At which biaxial strain in the (0001) plane does the mean nearest-neighbour distance of Ti6CrAlC4 (P-6m2) come to 2.2356 Å, to within 0.0007 Å? Calculations with PBE in Quantum ESPRESSO are used to answer this. Calculations are available only at the following settings: -0.5, 0, +0.5 and +1 %.

A first calculation at 0 % returns 2.2267 Å. So far the result is too low. It is known that stretching a crystal usually moves its atoms apart. The search therefore moves to +0.5 %, which yields 2.2313 Å.

From the last two runs, a linear estimate puts the target at about +0.97 %. Of the settings available, +1 % lies closest, and there the result is 2.2358 Å. This is close enough to the target of 2.2356 Å to satisfy the tolerance. The search therefore ends, having required three runs.